Task: among 14 crystals that contain germanium, find one with a mean nearest-neighbour distance of 1.890 Å, within 0.010 Å. The mean nearest-neighbour distance is calculated one candidate at a time with rigid-ion Morse in LAMMPS 22 Jul 2025. Candidates with their known mean atomic mass:

| candidate | mean atomic mass (u) |
|---|---|
| Zn2GeO4 (I-42d) | 38 |
| MgZnGeO4 (C2/m) | 32 |
| ZrSiGe2O8 (Immm) | 33 |
| Ni4SiGeO8 (F-43m) | 33 |
| GeO2 (fluorite) | 35 |
| Mg2GeO4 (spinel) | 26 |
| ZrTiGe4O12 (C2) | 35 |
| SiGeSn2O8 (P2_1) | 39 |
| SiGeSn6O16 (Pmmm) | 45 |
| Zr3GeO8 (Immm) | 40 |
| Sr4GeSnO8 (C2/m) | 48 |
| Al2Co3GeO8 (Imm2) | 31 |
| Zr3GeO8 (P-43m) | 40 |
| Ba2ZrGeO6 (P4/mmm) | 53 |

The choice rests on earlier results for crystals that contain germanium. There, the mean nearest-neighbour distance is mostly larger where the mean atomic mass is higher.

First up: Ba2ZrGeO6. Result: 2.140 Å. The last result is above the target, so the search moves to a lower mean atomic mass. Zn2GeO4, with 38 u, gives 1.789 Å. Too low. A crystal with a higher mean atomic mass comes next: SiGeSn6O16, at 45 u. It gives 1.943 Å. To bring the value down, the next candidate has a lower mean atomic mass: Zr3GeO8 (Immm) (40 u). It returns 1.989 Å. The result for Zr3GeO8 (Immm) moved away from the target, against the rule of thumb. Mean atomic mass is not all that counts. To bring the value down, the next candidate has a lower mean atomic mass: SiGeSn2O8 (39 u). It returns 1.897 Å. With this result, the crystal sought is identified.